Which of 10 crystals that contain zinc has a longitudinal speed of sound of 4.3 km/s, within 0.1 km/s? We calculate the longitudinal speed of sound with PET-OMAD-S in UPET, one candidate at a time. The starting point is the volume per atom of each candidate, which earlier calculations supply as follows.

\begin{tabular}{lr}
\hline
candidate & volume per atom (Å³) \\
\hline
HfZnCu2 (Heusler) & 14.1 \\
Zn2HgSe2S (I-4m2) & 23.2 \\
ZnHgSeS (P3m1) & 23.7 \\
ZnCd3Se4 (Pm) & 26.6 \\
MgZnAu2Pt8 (Cm) & 15.3 \\
ZnPb2Te2S (P-3m1) & 27.0 \\
Zn2CdS3 (I-4m2) & 20.9 \\
MgZn5Se6 (Pmm2) & 23.0 \\
MgZnAl4O8 (F-43m) & 9.5 \\
K6ZnCdH10 (I-42m) & 17.5 \\
\hline
\end{tabular}

The choice of the next candidate follows a trend seen in earlier results for crystals that contain zinc: a larger volume per atom mostly comes with a lower longitudinal speed of sound. For ZnPb2Te2S, our first candidate, the calculation yields 3.2 km/s. The value lies below the target. We therefore choose Zn2HgSe2S, with a smaller volume per atom of 23.2 Å³, and obtain 3.9 km/s. From a linear estimate through the last two points, the target requires a volume per atom near 21.0 Å³. The nearest remaining candidate is Zn2CdS3, at 20.9 Å³, which gives 4.9 km/s. Drawing a straight line through the two latest results, we expect the target at a volume per atom of roughly 22.3 Å³. MgZn5Se6, with 23.0 Å³, lies nearest among the rest. It yields 4.3 km/s. This crystal matches the target 4.3 km/s and ends the search after four runs.